Screening single layers for a target ionisation energy

One candidate at a time, the ionisation energy of 11 single layers is calculated with LDA in Quantum ESPRESSO until one lies within 0.05 eV of 5.51 eV. The crystal structures had been relaxed with r2SCAN before these calculations.

From earlier calculations, the band gaps of the candidates are as follows.

```json
[
  {"candidate": "NbS2I2", "band gap (eV)": 1.45},
  {"candidate": "ZrS3", "band gap (eV)": 1.06},
  {"candidate": "Sb2AsPSe8", "band gap (eV)": 0.53},
  {"candidate": "NbS2Cl2", "band gap (eV)": 1.64},
  {"candidate": "Zn3CdBr8", "band gap (eV)": 3.22},
  {"candidate": "Zn3NiBr8", "band gap (eV)": 0.68},
  {"candidate": "AlGaTe2", "band gap (eV)": 1.26},
  {"candidate": "W2MoS6", "band gap (eV)": 1.64},
  {"candidate": "Pt2SnTe6", "band gap (eV)": 0.30},
  {"candidate": "GeP", "band gap (eV)": 1.54},
  {"candidate": "NbS2Br2", "band gap (eV)": 1.57}
]
```

Guiding the choice is a trend seen in earlier results for single layers, where a larger band gap mostly goes with a higher ionisation energy.

1. For Zn3NiBr8, the first candidate, the ionisation energy comes out as 6.49 eV.
2. Since the result is above the target, the next candidate has a smaller band gap. The choice is Pt2SnTe6 (0.30 eV), which gives 4.92 eV.
3. Linear estimation from the last two results suggests a band gap of about 0.44 eV. With 0.53 eV, Sb2AsPSe8 is the nearest candidate left. It yields 5.52 eV.

With this result, the crystal sought has been found.